Of 10 films with (11-20) faces, one with an ionisation energy of 6.20 eV, within 0.20 eV, is sought. Each candidate is calculated in turn with HISS in the unnamed plane-wave code. The crystal structures were relaxed beforehand with r2SCAN.

Band gap of the candidates, from earlier calculations:

| candidate | crystal structure | film | band gap (eV) |
|---|---|---|---|
| MgZn2N2(11-20) | P-3m1 | 5.0 Å | 1.322 |
| Al3GaP2N2(11-20) | P3m1 | 8.7 Å | 2.326 |
| GaInF6(11-20) | R-3 | 5.2 Å | 7.276 |
| MnNiF6(11-20) | R-3 | 4.9 Å | 3.240 |
| ZnMoN2(11-20) | P6_3/mmc | 7.2 Å | 1.117 |
| PbTe(11-20) | NiAs type | 11.2 Å | 0.363 |
| Ca2SF2(11-20) | P-3m1 | 9.7 Å | 4.296 |
| Ga4BSb2As3(11-20) | R3m | 4.0 Å | 2.179 |
| Al3InBAs5(11-20) | R3m | 5.9 Å | 0.787 |
| CuSiAsS(11-20) | R3m | 7.5 Å | 1.521 |

Earlier results for films with (11-20) faces show that those with a larger band gap mostly have a higher ionisation energy. This guides the choice among the candidates.

1. For Al3InBAs5(11-20), the first candidate, the ionisation energy is 5.22 eV.
2. Since the last result is too low, the next candidate has a larger band gap: CuSiAsS(11-20), at 1.521 eV, giving 6.10 eV.

This meets the target of 6.20 eV, so the search ends with this crystal.